ZrHfCo4Si4 (C2/m): the biaxial strain in the (010) plane needed for a wanted mean nearest-neighbour distance

The aim is to find the biaxial strain in the (010) plane at which ZrHfCo4Si4 (C2/m) has a mean nearest-neighbour distance of 2.347 Å, to within 0.001 Å. I use PBEsol in the unnamed code. Runs are available at -1, 0, +1 and +2 % and at no other settings.

The first run, at +1 %, gives 2.349 Å. Result so far: too high. It is known that stretching a crystal usually moves its atoms apart, which points to −1 %. That run gives 2.331 Å. The results at −1 % and +1 % bracket the target. I try 0 % in between and get 2.343 Å. I stop here without a hit. The target, 2.347 Å, falls between the results for the adjacent settings 0 % and +1 %, and neither result is close enough. I record +1 % as the closest, with 2.349 Å, and a linear estimate of about +0.7 % for the point where 2.347 Å would be reached.